**Finding the share of In replaced by Ga at which Al2In3As4P (Cm) reaches a target formation energy**

At which share of In replaced by Ga does the formation energy of Al2In3As4P (Cm) come to -0.313 eV/atom, within 0.004 eV/atom? This was determined from PET-OMAD-S calculations in UPET. Only the settings 0, 33.3, 66.7 and 100 % are accessible in the present set of runs.

We started at 0 %, which gives -0.293 eV/atom. 33.3 % was tried next, because the first run, made at the end of the range of settings, gave a value that was too high and left candidates on one side only. It gave -0.314 eV/atom.

No further settings were tried, as this value falls within the tolerance. The search thus required two runs. Exactly -0.313 eV/atom would follow at approximately 31.7 %, as interpolated between the runs.